**Dependence of the mean nearest-neighbour distance of Ca2HgSb (Heusler) on biaxial strain in the (111) plane**

Target: a mean nearest-neighbour distance of 3.2015 Å ± 0.0030 Å for Ca2HgSb (Heusler). Setting varied: biaxial strain in the (111) plane. Method: PBEsol in VASP. Runs are available only at 0, +1, +2 and +3 %.

The search starts at 0 %, where the value is 3.2707 Å. The first result, obtained at the outermost setting, exceeds the target. All remaining settings therefore lie in one direction, and the next run, with +1 %, gives 3.2445 Å. The last two results, joined by a straight line, point to about +2.6 %. We run the nearest available setting, +3 %, and obtain 3.2026 Å. This meets the target of 3.2015 Å within the allowed deviation. No further runs are needed.